Among 10 crystals that contain mercury, one with a shear modulus of 17.82 GPa, within 0.30 GPa, is sought. Each candidate gets its own PET-OMat-S+D3(BJ) calculation in UPET 0.3.1. Volume per atom of each candidate, from earlier calculations:

```
candidate,structure,volume per atom (Å³)
Cd3HgTe2SeS,Cm,30.7
Cd5HgTe3Se3,Cm,31.8
ZnHgSe2,Cm,25.9
CdHgI4,P-4m2,40.3
HgTe,zinc blende,35.2
Zn2HgS3,R3m,21.5
CdHg5S6,P31m,25.8
Cd3Hg3Te4S2,Pm,31.7
Mg3HgSeS3,Pm,23.9
ZnHg2Te3,I-4m2,32.7
```

Among crystals that contain mercury, a larger volume per atom has mostly gone with a lower shear modulus in earlier results, so that guides which candidate to try.

1. A first calculation for Zn2HgS3 gives 26.08 GPa.
2. That is too high, so the next candidate should have a larger volume per atom: Cd3HgTe2SeS, with 30.7 Å³, which gives 13.25 GPa.
3. A linear estimate from the last two results points to a volume per atom near 27.4 Å³. The closest remaining candidate is ZnHgSe2, at 25.9 Å³, which gives 17.94 GPa.

This is the crystal sought, and the search ends.